Which of the 9 crystals of space group Cmmm reaches a density of states near the Fermi level of 0.325 states/eV per atom, within 0.050 states/eV per atom? The candidates are calculated in turn with r2SCAN-L, using VASP.

The volume per atom of each candidate is known from earlier calculations and is listed in the following table.

\begin{tabular}{lr}
\hline
candidate & volume per atom (Å³) \\
\hline
Y3TiN4 & 13.14 \\
AuRh3 & 14.98 \\
AuPd3 & 15.96 \\
Al4Ni3Cu & 12.06 \\
Ta2SiGe & 16.31 \\
NbRu & 15.94 \\
AlWSe4 & 22.59 \\
RuW & 15.03 \\
ScWO4 & 11.70 \\
\hline
\end{tabular}

Earlier results for crystals of space group Cmmm show that those with a larger volume per atom mostly have a higher density of states near the Fermi level. This guides the choice of the next candidate. We begin with AuRh3, which gives 1.744 states/eV per atom. Since the value lies above the target, ScWO4 follows, with its smaller volume per atom of 11.70 Å³. It yields 0.308 states/eV per atom. This crystal is therefore the one that was sought, and the search ends here.